This section determines the pressure at which ZnSe (zinc blende) attains a lattice parameter a of 5.63 Å, with a tolerance of 0.01 Å. All runs use PBEsol in Quantum ESPRESSO 7.5. Only the settings 0, 1, 2 and 4 GPa can be computed.

We begin at 1 GPa. The result is 5.60 Å.

At this stage the value is too low. Because pressure usually shortens the lattice parameters, the search moves to 0 GPa. The result is 5.63 Å.

The result falls within the tolerance around the target. The search is complete after two runs.